## Searching crystals that contain strontium for one with a wanted band gap

Here is how I searched the 15 crystals that contain strontium for one with a band gap of 4.5 eV, to within 0.2 eV. Each band gap was calculated separately with revPBE+D3(BJ) in CP2K.

From earlier calculations, the mean nearest-neighbour distance of each candidate is already known, as the table below shows.

| candidate | structure | mean nearest-neighbour distance (Å) |
|---|---|---|
| SrSeO4 | F-43m | 1.9193 |
| SrTe | rock salt | 3.2904 |
| SrCaTe2 | P4/mmm | 3.2133 |
| SrCa | P4/mmm | 4.0263 |
| SrHg2SnO5 | P3m1 | 2.3123 |
| KSrCO3F | P-6m2 | 1.8467 |
| Sr2CN2Cl2 | C2/m | 2.1430 |
| SrPbO2 | Pma2 | 2.3907 |
| Sr3PbO | Pm-3m | 2.7864 |
| SrAg2As2 | P4/nmm | 2.7311 |
| SrCa | Pmmn | 3.9306 |
| SrO | rock salt | 2.5944 |
| SrS | rock salt | 2.9919 |
| SrHgPBr | Pmm2 | 2.7703 |
| SrSn2As2 | R-3m | 2.8493 |

In earlier results for crystals that contain strontium, the ones with a larger mean nearest-neighbour distance mostly have a smaller band gap, so I picked candidates with that in mind. The first candidate was SrCa (Pmmn), with a band gap of 0.0 eV. To bring the value up, the next candidate needed a smaller mean nearest-neighbour distance, so I took Sr2CN2Cl2 (2.1430 Å), which gave 4.5 eV. That matches 4.5 eV, so this crystal is the one the search was after.